The aim is to find which of 8 films with (111) faces that contain iron has a maximum atomic spin moment of 2.849 μB, within 0.020 μB. The maximum atomic spin moment is calculated with PBE in FLEUR, one candidate at a time.

The table below lists the density of states near the Fermi level of each candidate, taken from earlier calculations.

| candidate | crystal structure | film | DOS within 0.2 eV of the Fermi level (states/eV per atom) |
|---|---|---|---|
| Fe3Ge(111) | Cu3Au type | 10.5 Å | 0.6 |
| Fe4Ag(111) | – | 8 Å, Ag at the surface | 0.8 |
| MnFe4(111) | – | 8 Å, Mn at the surface | 1.3 |
| Fe4Ni(111) | – | 8 Å, Ni at the surface | 1.0 |
| GaFe3(111) | Cu3Au type | 6.3 Å | 1.1 |
| Fe(111) | bcc | 9.8 Å | 1.2 |
| FeNi6Pt(111) | – | 8 Å, Fe at the surface | 1.4 |
| Fe3Pt(111) | Cu3Au type | 8.6 Å | 1.2 |

Earlier results for films with (111) faces that contain iron show that those with a higher density of states near the Fermi level mostly have a larger maximum atomic spin moment. This guides the choice of candidates.

The first calculation is made for Fe4Ni(111) and yields 2.747 μB.

This is too low, so the next candidate should have a higher density of states near the Fermi level: GaFe3(111), with 1.1 states/eV per atom. It gives 2.525 μB.

The value for GaFe3(111) runs against the expected trend and lies further from the target. Other factors besides the density of states near the Fermi level play a part, and the search continues. Since the result is below the target, a crystal with a higher density of states near the Fermi level is chosen next. This is MnFe4(111), whose density of states near the Fermi level is 1.3 states/eV per atom, and its result is 3.954 μB.

Because the last result is too high, the search moves to a crystal with a lower density of states near the Fermi level, namely Fe(111) (1.2 states/eV per atom). The result is 2.841 μB.

This crystal meets the target of 2.849 μB within the tolerance, and the search ends after four runs.